The share of Ga replaced by Al required for a prescribed volume per atom in Ga2CO (R3m)

For Ga2CO (R3m), I determine with PBE+D3(BJ) calculations in VASP the share of Ga replaced by Al at which the volume per atom comes to 12.459 Å³ within 0.050 Å³. For this question I was limited to 0, 25, 50, 75 and 100 %.

At 75 %, the first calculation yields 11.672 Å³. The value so far falls short of the target. To find the right direction, I make a second run at 100 % and find 11.363 Å³. Drawing a straight line through the two most recent results, I place the target at about 11 %. The calculation at 0 %, the closest setting available, yields 12.557 Å³.

The target lies between the results at 0 % and 75 %, so I run at 50 % next. This gives 12.006 Å³. With the target bracketed by 0 % and 50 %, I try 25 %, which lies between the two, and find 12.294 Å³. The search ended without a match. Between the adjacent settings 0 % and 25 %, the result passes through 12.459 Å³, but neither run falls within the tolerance. Of the two, 0 % comes closest with 12.557 Å³. Interpolating linearly, I estimate that the target corresponds to about 9 %.